We look for a crystal among 12 crystals of four elements with a volume per atom of 11.264 Å³, to within 0.600 Å³. Each candidate is calculated separately, using MACE-MPA-0 in MACE.

The table below lists the mean atomic mass of each candidate, which is already known.

\begin{tabular}{lrr}
\hline
candidate & structure & mean atomic mass (u) \\
\hline
ScInB4N6 & P3m1 & 23.92 \\
HfTi2MoSi4 & Pmm2 & 60.31 \\
Ta2NbSiC2 & I4mm & 84.49 \\
NaLiY2Se4 & C2/m & 65.45 \\
CoNi2Si3Ge3 & Imm2 & 53.16 \\
ZnHg2Te2S & P3m1 & 125.64 \\
CaCuSeO & Pmmm & 49.65 \\
ZrTiSi2Ge2 & F222 & 56.75 \\
Ti12AlIn3N4 & Im-3m & 50.09 \\
ScNb2VB4 & Amm2 & 40.62 \\
Ga2InBN4 & Pm & 40.14 \\
Ag2PdPbO4 & I-4m2 & 74.17 \\
\hline
\end{tabular}

Earlier results for crystals of four elements show that those with a higher mean atomic mass mostly have a larger volume per atom. This guides which candidate to try next.

1. Our first calculation, for Ag2PdPbO4, gives a volume per atom of 14.193 Å³.
2. Too high, so we choose a lower mean atomic mass. The next candidate is HfTi2MoSi4 (60.31 u), which gives 15.380 Å³.
3. The result for HfTi2MoSi4 moved away from the target, against the rule of thumb, so the mean atomic mass is not all that counts. The search goes on. Since the value is too high, we pick ScNb2VB4, whose mean atomic mass is lower at 40.62 u. The calculation gives 11.078 Å³.

Since this matches 11.264 Å³ within the tolerance, the search ends with this crystal.